Which of 11 crystals of four elements has an elastic constant C12 of 109 GPa, to within 5 GPa, is determined by calculating one candidate after another with SevenNet-0 in SevenNet 0.13.0. For each candidate, the volume per atom has been obtained in earlier calculations. These values are collected in the table below.

```
candidate    structure  volume per atom (Å³)
TiNb2Co8W         P3m1                  12.5
Ti4Ga2CN         P-3m1                  13.5
LaTiSO2         P4/mmm                  15.3
Ba2NbBiO6       P4/mmm                  16.3
BaSrPb2O6       P4/mmm                  16.2
AlNiAgRu         F-43m                  14.2
SrGeTeSe6         P312                  29.8
ZnCrFeHg          P4mm                  14.7
Ba3Cu3SiGe2        R32                  26.6
AlGaIn2S6        P-6m2                  21.6
BaLa2Cu2O6      I4/mmm                  14.4
```

Candidates were chosen with reference to earlier results for crystals of four elements, which show that a larger volume per atom mostly goes with a lower elastic constant C12.

The first candidate is BaSrPb2O6, for which an elastic constant C12 of 45 GPa is obtained. Since the value is too low, the search moves to a smaller volume per atom. For TiNb2Co8W, with 12.5 Å³, 179 GPa is obtained. A straight line through the last two results places the target at a volume per atom of about 14.4 Å³. Of the remaining candidates, BaLa2Cu2O6 (14.4 Å³) comes closest and gives 73 GPa. From a linear estimate, a volume per atom of about 13.8 Å³ is expected to give the target. The calculation is therefore performed for Ti4Ga2CN (13.5 Å³), the closest remaining candidate, giving 110 GPa. This crystal is thus the one sought, and no further candidates were calculated. In total, four runs were made.